# Finding the biaxial strain in the (0001) plane that gives Ru (hcp) a chosen in-plane stress

The question is this. At which biaxial strain in the (0001) plane does the in-plane stress of Ru (hcp) reach 10.7 GPa, within 1.0 GPa? We answer it with calculations using MS-PBEl in VASP 6.6.1. The available settings are limited to -1.6, -0.8, +0.8 and +1.6 %. Other settings cannot be computed.

A first calculation at +0.8 % gives 5.5 GPa.

Here the result is too low. Since more stretching needs more tensile stress, we can tell where to look rather than guess. The next run uses +1.6 %, and it yields 10.5 GPa. This is within the tolerance of the target, so the search ends after two runs.